Calculations with LDA, run in FLEUR, were used to find the pressure that brings the band gap of NaF (rock salt) to 6.502 eV, allowing a deviation of 0.030 eV. Atomic positions and cells were taken from a prior relaxation with r2SCAN. For this question the available runs cover 0, 2, 4 and 8 GPa only.

The opening run is made at 0 GPa and comes out at 6.136 eV. The opening run sat at the end of the available range and fell short of the target. Only one direction is left to try, so 2 GPa follows, with a result of 6.335 eV.

By a linear estimate from the last two runs, the target should lie near 3.7 GPa. Using the closest available setting, 4 GPa, gives 6.522 eV. This meets the target: at 4 GPa the value is 6.522 eV, found after three runs.